The in-plane stress of HfSiO4 (I4_1/amd) is calculated at several values of biaxial strain in the (110) plane with PBEsol in the unnamed plane-wave code, until it reaches 3.224 GPa to within 0.700 GPa. Results can only be obtained for -2, -1, +1 and +2 %.

The first run, at −1 %, gives −3.444 GPa. At this stage the result is too low. It is known that more stretching needs more tensile stress, so the search moved to +1 %, which gave 3.291 GPa. The result is within the tolerance, and no further runs are needed.